Calculations with PBE, performed in CP2K for one candidate at a time, are used to find which of 11 crystals that contain strontium has a formation energy of -0.47 eV/atom to within 0.10 eV/atom. The mean nearest-neighbour distance of each candidate is known from earlier calculations and is listed below.

\begin{tabular}{lr}
\hline
candidate & mean nearest-neighbour distance (Å) \\
\hline
SrZrSnPbO6 (P4/mmm) & 2.2474 \\
BaSrTa2O6 (Fm-3m) & 2.2100 \\
BaSrZr2O6 (Fm-3m) & 2.2844 \\
NaSr3BiO6 (R-3c) & 2.2893 \\
Sr2ZrHfO6 (C2/m) & 2.1783 \\
SrSnS3 (R3m) & 2.7964 \\
BaSrZn2Ge2 (P-6m2) & 2.8628 \\
SrNi2As2 (P4/nmm) & 2.6003 \\
Sr3Zr2O7 (I4/mmm) & 2.2220 \\
SrAl2Ga2 (P-3m1) & 2.7443 \\
SrPb3Se2S2 (R-3m) & 3.0630 \\
\hline
\end{tabular}

Among crystals that contain strontium, a larger mean nearest-neighbour distance has in earlier results mostly gone with a higher formation energy, and the selection is guided accordingly.

The search begins with Sr2ZrHfO6, which gives -3.37 eV/atom. This is too low, so a crystal with a larger mean nearest-neighbour distance is taken next. The choice is BaSrZn2Ge2, with a mean nearest-neighbour distance of 2.8628 Å, and it gives -0.50 eV/atom. The search among the crystals is therefore complete, with this crystal meeting the target of -0.47 eV/atom.